Search over pressure for the target lattice parameter c of Sc2AlGaO6 (R3)

This search looks for the pressure at which the lattice parameter c of Sc2AlGaO6 (R3) comes to 13.1025 Å, within 0.0200 Å, using PBEsol in VASP. Our setup supports runs at 0, 2.5, 5, 7.5 and 10 GPa only.

Starting at 0 GPa, the calculation gives 13.4670 Å.

The current result is too high, and pressure usually shortens the lattice parameters. The next run therefore uses 2.5 GPa and yields 13.3739 Å.

A straight line through the two latest results meets the target near 9.8 GPa, so the next run uses 10 GPa and returns 13.1088 Å.

With the result inside the tolerance around the target of 13.1025 Å, the search finishes after three runs.